# Finding the strain along [11-20] under uniaxial stress at which CaHfO2F2 (R3m) reaches a target mean nearest-neighbour distance

Find the strain along [11-20] under uniaxial stress at which CaHfO2F2 (R3m) has a mean nearest-neighbour distance of 2.133 Å, within 0.001 Å. The runs use PET-OMAD-S in UPET 0.3.1. Only the settings -2.4, -1.6, -0.8 and 0 % can be used for runs.

The first run, at 0 %, gives 2.139 Å. Because stretching a crystal usually moves its atoms apart, a result that is too high calls for −1.6 % next. It gives 2.134 Å. Close enough to 2.133 Å, within the tolerance. Done.